**ZrCu (Cmcm): setting the mean nearest-neighbour distance through the choice of biaxial strain in the (100) plane**

The question is at which biaxial strain in the (100) plane the mean nearest-neighbour distance of ZrCu (Cmcm) reaches 2.6314 Å, within 0.0040 Å. I approached it with rev-vdW-DF2 calculations in CP2K 2026.2. The available settings are limited to -3, -1.5, 0, +1.5 and +3 %, so the answer has to be taken from among these.

At +1.5 %, the calculation gives 2.6717 Å.

At this point the result is too high. It is known that stretching a crystal usually moves its atoms apart, so the search moves to -1.5 %. This gives 2.6292 Å.

That is close enough to the target of 2.6314 Å, and the search concludes after two runs.